Objective: identify which of 13 crystals of space group P3_121 has a band gap of 1.53 eV, within 0.20 eV. The band gap is calculated for one candidate at a time with PBEsol in VASP 6.6.1. For each candidate, the formation energy from earlier calculations is as follows.

```
candidate	formation energy (eV/atom)
FePO4	-1.869
B2O3	-2.450
ZrO2	-3.187
AlSbO4	-1.931
TiO2	-3.038
B2Se3	0.068
SrLi2SiO4	-2.767
InNO4	-0.667
B2S3	-0.299
GaPO4	-2.209
CO2	-0.899
InPO4	-2.034
SiO2	-2.882
```

Selection rule, valid for crystals of space group P3_121: a higher formation energy mostly indicates a smaller band gap, according to earlier results. For InPO4, the first crystal calculated, the band gap comes out as 3.15 eV. To lower the result, CO2 is chosen, whose formation energy is higher (-0.899 eV/atom). Its value is 6.08 eV. The value for CO2 deviates from the trend expected from its formation energy. Factors other than formation energy evidently contribute. The search goes on. Since the value exceeds the target, the search moves to a higher formation energy. B2Se3, at 0.068 eV/atom, gives 1.50 eV. This crystal meets the criterion, which concludes the search.